We want to find, among 11 crystals that contain zinc, one with a volume per atom of 9.051 Å³, give or take 0.500 Å³. Candidates are calculated one after another with PBEsol in VASP. We already have the mean atomic mass for all the candidates. It is given in the table below.

<table>
<tr><th>candidate</th><th>structure</th><th>mean atomic mass (u)</th></tr>
<tr><td>Mg3MnZnCdO6</td><td>Cm</td><td>33.5</td></tr>
<tr><td>Mg3ZnS4</td><td>Pm-3m</td><td>33.3</td></tr>
<tr><td>ZnSnPb3S5</td><td>I4mm</td><td>96.6</td></tr>
<tr><td>ZnSnO2</td><td>I4mm</td><td>54.0</td></tr>
<tr><td>Hf2ZnSi</td><td>P4/mmm</td><td>112.6</td></tr>
<tr><td>ZnNiO2</td><td>R-3m</td><td>39.0</td></tr>
<tr><td>Y2ZnPdSn4</td><td>P4/mmm</td><td>103.1</td></tr>
<tr><td>ZnSn2SeS2</td><td>Imm2</td><td>74.3</td></tr>
<tr><td>Zn6Te5S</td><td>C2</td><td>88.5</td></tr>
<tr><td>ZnAl2SiAs4</td><td>I-42m</td><td>55.9</td></tr>
<tr><td>Zn8Te7Se</td><td>Pmm2</td><td>93.5</td></tr>
</table>

In earlier work on crystals that contain zinc, the volume per atom has generally been larger where the mean atomic mass is higher, so we pick candidates with that in mind. Starting with Y2ZnPdSn4, the result is 21.860 Å³. This is above the target, so we move to a crystal with a lower mean atomic mass, namely ZnNiO2 (39.0 u), which gives 9.313 Å³. That makes this the crystal we were after, and the search is complete.